We search for the biaxial strain in the (010) plane that gives GaInTe2 (I222) a mean nearest-neighbour distance of 2.9048 Å within 0.0010 Å. The mean nearest-neighbour distance is calculated with PBE in VASP 6.6.1. Only the settings -2, -1, 0, +1 and +2 % are available for calculation.

The search starts at 0 %, which gives 2.9114 Å. The last result was too high. The relevant physical fact is that stretching a crystal usually moves its atoms apart. Accordingly, −2 % was chosen next. This run gave 2.8942 Å. From a straight line through the last two results, the target lies at about −0.8 %. The next run is at −1 % and gives 2.9047 Å. With 2.9047 Å, the run at −1 % meets the target of 2.9048 Å. The search used three runs.